Calculations with LAK in VASP 6.6.1 are used to identify which of 9 crystals with the wurtzite structure has a band gap of 2.709 eV, to within 0.100 eV. They are done one candidate at a time. The geometries entering these calculations come from an earlier relaxation with PBEsol. The following table gives the known mean atomic mass of every candidate.

| candidate | mean atomic mass (u) |
|---|---|
| CdSe | 95.69 |
| HgTe | 164.09 |
| CdS | 72.23 |
| InAs | 94.87 |
| TaAs | 127.94 |
| AlP | 28.98 |
| GaN | 41.87 |
| TaN | 97.48 |
| AlSb | 74.37 |

Earlier results for crystals with the wurtzite structure show that those with a higher mean atomic mass mostly have a smaller band gap. This guides the choice of the next candidate.

The calculation for TaAs, the first candidate, yields 0.000 eV.

Too low. We move to a lower mean atomic mass and take AlP, whose mean atomic mass is 28.98 u. The result is 2.663 eV.

This crystal is therefore the one that was sought, and the search ends here.